**Control of the in-plane stress of SnTe (rock salt) through the biaxial strain in the (001) plane**

To find the biaxial strain in the (001) plane that gives SnTe (rock salt) an in-plane stress of 1.858 GPa within 0.200 GPa, I ran a series of MACE-MPA-0 calculations with MACE 0.3.16. Only a fixed set of settings could be run, namely -2, -1, +1 and +2 %.

At -1 %, the first calculation yielded -1.095 GPa. It is known that more stretching needs more tensile stress. Because the current value was too low, this pointed to +2 % as the next setting, and the run there gave 1.881 GPa. This falls within the tolerance, and the search was complete.